We searched for the share of Ge replaced by C that brought the mean nearest-neighbour distance of Si7Ge4Sn3 (Cm) to 2.111 Å, to within 0.020 Å, using PBE calculations in VASP. Only a fixed set of settings was available for the simulations: 0, 25, 50 and 75 %.

A first calculation at 0 % yielded 2.449 Å. The first run had used the setting at one end of the range, and its value came out too high. That left only settings on one side, so the next run used 50 %, which gave 2.192 Å. According to a linear estimate from the last two points, the target lay at about 66 %. The run at 75 %, the nearest setting, gave 2.112 Å. This matched 2.111 Å closely enough, and the search was complete.